At which strain along [001] under uniaxial stress does the volume per atom of AlGaBi2 (P-4m2) reach 33.530 Å³, within 0.020 Å³? We answer this with PBE calculations in GPAW. Only -2, -1, 0, +1 and +2 % are available as settings for the runs.

We begin with 0 %, which gives 33.304 Å³.

With the value too low, we turn to +2 %, because stretching a crystal usually gives it more volume. This run gives 33.536 Å³. The result falls within the tolerance, and we stop after two runs.